**Finding the biaxial strain in the (110) plane at which AlSb (zinc blende) has the density we want**

Here is the question. At which biaxial strain in the (110) plane does the density of AlSb (zinc blende) reach 4.017 g/cm³, within 0.010 g/cm³? We answer it with PBE calculations in Quantum ESPRESSO. There are runs at -1.5, 0, +1.5 and +3 %. Those are the only settings we can use.

First try: 0 %. That gives 4.098 g/cm³.

Right now we are too high. From physics, stretching a crystal usually lowers its density. So the next run should use +3 %. That run gives 3.923 g/cm³.

A linear estimate from the last two points puts the target near +1.4 %. We run at +1.5 %, the closest available setting. That gives 4.011 g/cm³.

That is close enough to the target. The search took three runs.

This table puts every run from the text in one place. It keeps the order in which they ran.

```
strain (%)	density (g/cm³)
0	4.098
3	3.923
1.5	4.011
```